In this section I try to find which of 10 crystals of space group I4mm has a density of 8.2 g/cm³ to within 0.1 g/cm³, calculating the density of one candidate after another with HSE06 in the unnamed plane-wave code. The table below lists the known mean atomic mass of all the candidates.

\begin{tabular}{lr}
\hline
candidate & mean atomic mass (u) \\
\hline
SnPb3O4 & 100.5 \\
BaPb3O4 & 102.9 \\
ZrTi3Ge2 & 63.3 \\
SrIrGe3 & 99.5 \\
Zr4Ti4CdAg3 & 82.7 \\
BaSr3Sb2O & 94.2 \\
SrPdGe3 & 82.4 \\
BaGa3Pt & 108.3 \\
SrCuGe3 & 73.8 \\
SrPb3O4 & 96.7 \\
\hline
\end{tabular}

Since earlier results for crystals of space group I4mm show that a higher mean atomic mass generally comes with a higher density, this was used as a guide in the search. The search begins with BaSr3Sb2O, for which the calculation gives 4.9 g/cm³. Since the result is too low, I chose a crystal with a higher mean atomic mass next, namely BaGa3Pt (108.3 u), and it gives 8.2 g/cm³. This meets the target of 8.2 g/cm³ within the tolerance, so the search ends with this crystal after two runs.